We sought the crystal among 11 crystals of space group Cmcm whose band gap is 1.5 eV, within 0.2 eV. The band gap was calculated for one candidate at a time with LDA in GPAW 26.7.0. The crystal structures had been relaxed beforehand with a different method, PBEsol. The table below gives the known mean atomic mass for each candidate.

```
candidate,mean atomic mass (u)
HfTiSi,84.81
BiCN2F,53.60
Na2SeO4,26.99
ZrAl,59.10
Na2TeO4,33.94
HfTa2C3,96.07
CuAgS,67.83
SrO2,39.87
Na2SO4,20.29
AgBiTeCl2,103.07
CsKCl2,60.73
```

The search is guided by a trend seen in earlier results for crystals of space group Cmcm. In these, a higher mean atomic mass is mostly accompanied by a smaller band gap. The first calculation, for SrO2, gave 2.4 eV. Since the value was above the target, we chose a crystal with a higher mean atomic mass. The choice was BiCN2F, at 53.60 u, which gave 1.4 eV. It is therefore the crystal that was looked for. The search required two runs.